We ask at which pressure the lattice parameter c of ScP2S4I (P4/mmm) reaches 9.7696 Å, within 0.0200 Å, and answer this with calculations using PET-MAD-S 1.6 in UPET. Only the settings 0, 1.5, 3, 4.5 and 6 GPa enter the calculations, so the answer must come from among them.

At 0 GPa, the first calculation yields 10.0293 Å. The current result is too high, and pressure usually shortens the lattice parameters. The next run therefore uses 3 GPa and yields 9.8403 Å.

From the last two runs, a linear estimate gives about 4.1 GPa. The nearest setting we can use is 4.5 GPa, which yields 9.7556 Å. This is within the tolerance of the target value, so the search ends.